We search 8 crystals that contain vanadium for one with a formation energy of −0.2755 eV/atom, within 0.0300 eV/atom. Each candidate is calculated in turn with mBEEF in VASP 6.6.1. Here are the volumes per atom of the candidates, from calculations done before.

| candidate | structure | volume per atom (Å³) |
|---|---|---|
| VCr | CsCl type | 11.9 |
| VNi4Mo | Pmmm | 11.5 |
| Zr2VC3 | P-3m1 | 11.5 |
| VIrO4 | Cmmm | 10.3 |
| Ta2VC3 | P-3m1 | 10.3 |
| NbVMo2 | F-43m | 15.3 |
| V3Ru | Cmcm | 13.1 |
| VNi2 | Immm | 11.0 |

Earlier results for crystals that contain vanadium show that those with a larger volume per atom mostly have a higher formation energy. This guides the choice of candidates. First we calculate VNi4Mo and obtain −0.1516 eV/atom. We need a lower value, so we choose VIrO4 with its smaller volume per atom of 10.3 Å³. It gives −1.7002 eV/atom. Too low, so we pick a larger volume per atom. For VNi2, with 11.0 Å³, we get −0.2565 eV/atom. This crystal meets the target of −0.2755 eV/atom, so the search stops after three runs.